For ZrSiTe (P4/nmm), we look for the biaxial strain in the (100) plane at which the mean nearest-neighbour distance comes to 2.7841 Å, allowing 0.0005 Å either way. We use PET-OMat-S+D3(BJ) in UPET for each calculation. Only the settings -0.5, 0, +0.5 and +1 % can be used for the runs, so we have to pick from this list.

For a start, we try 0 %, which gives 2.7789 Å.

The value so far is too low. Since stretching a crystal usually moves its atoms apart, the next run uses +0.5 %, and it gives 2.7814 Å.

If we draw a straight line through the last two results, it hits the target at about +1.04 %. We run the nearest available setting, +1 %, and get 2.7840 Å.

This result is within the tolerance, and we are done after three runs.